We search 14 crystals of space group P-6m2 for a shear modulus of 27.23 GPa. The tolerance is 6.00 GPa. Candidates are calculated one at a time with PET-MAD-S 1.6 in UPET.

Earlier calculations give the volume per atom of each candidate. The table lists these values.

| candidate | volume per atom (Å³) |
|---|---|
| KZrPBr2 | 31.4 |
| Zr2Mo3N5 | 11.0 |
| KTiPBr2 | 28.3 |
| Y2MgGeS6 | 23.5 |
| Li2TaNbN2Cl2 | 13.2 |
| ZrTaNb2N4 | 11.0 |
| Al2CuSiN4 | 9.9 |
| NbW2CN2 | 10.5 |
| KHfPBr2 | 30.8 |
| BaLiBi | 33.8 |
| HfMo3N4 | 10.3 |
| V2SeS | 14.3 |
| BaAlPb | 33.8 |
| Ba2Li2CS | 21.8 |

We know something from earlier results. In crystals of space group P-6m2, the shear modulus is mostly lower when the volume per atom is larger. The search uses this.

We calculate BaLiBi first. Its shear modulus is 19.42 GPa.

The last result is too low. So the next candidate has a smaller volume per atom: KZrPBr2, at 31.4 Å³. It gives 11.64 GPa.

The rule of thumb does not hold for KZrPBr2. Its result moved away from the target. Clearly, the volume per atom is not the only factor. We are below the target. We pick a crystal with a smaller volume per atom. That is KHfPBr2, with 30.8 Å³, and it gives 10.57 GPa.

The result for KHfPBr2 moved away from the target, against the rule of thumb. So the volume per atom is not all that counts. The search continues. We are below the target. We pick a crystal with a smaller volume per atom. That is KTiPBr2, with 28.3 Å³, and it gives 12.88 GPa.

Linear estimate from the last two results: volume per atom about 12.8 Å³. Closest remaining candidate Li2TaNbN2Cl2 (13.2 Å³) gives 39.75 GPa.

The linear estimate from the last two results is a volume per atom of about 20.2 Å³. Among the remaining candidates, Ba2Li2CS is nearest, with 21.8 Å³. The result is 22.17 GPa.

This crystal is the one sought. The search took six runs.